Identifying which of the crystals of space group P6_3/mmc meets a set shear modulus

Calculations with WC in SIESTA 5.4.2 were run on one candidate at a time to find which of 9 crystals of space group P6_3/mmc had a shear modulus of 30.7 GPa, within 2.0 GPa. For each candidate, mean nearest-neighbour distance was available from earlier calculations and is shown here.

```json
[
  {"candidate": "ZrAs", "mean nearest-neighbour distance (Å)": 2.688},
  {"candidate": "Li3Sb", "mean nearest-neighbour distance (Å)": 2.705},
  {"candidate": "Li3As", "mean nearest-neighbour distance (Å)": 2.556},
  {"candidate": "Ag", "mean nearest-neighbour distance (Å)": 2.874},
  {"candidate": "LaCuO2", "mean nearest-neighbour distance (Å)": 1.960},
  {"candidate": "C", "mean nearest-neighbour distance (Å)": 1.548},
  {"candidate": "Li3P", "mean nearest-neighbour distance (Å)": 2.492},
  {"candidate": "CsBr", "mean nearest-neighbour distance (Å)": 3.502},
  {"candidate": "Pd", "mean nearest-neighbour distance (Å)": 2.741}
]
```

Among crystals of space group P6_3/mmc, a larger mean nearest-neighbour distance had mostly gone with a lower shear modulus in earlier results, and the choice was guided by this.

Li3As was calculated first and gave 33.5 GPa. The result was above the target, so the next candidate had a larger mean nearest-neighbour distance. This was ZrAs (2.688 Å), which gave 71.7 GPa. The result for ZrAs did not follow the rule of thumb and moved away from the target. Mean nearest-neighbour distance was evidently not all that mattered, and further candidates were calculated. Being too high, the value called for a crystal with a larger mean nearest-neighbour distance. Ag, at 2.874 Å, was chosen and gave 31.3 GPa. With a result within the tolerance around the target of 30.7 GPa, this crystal was taken as the match after three runs.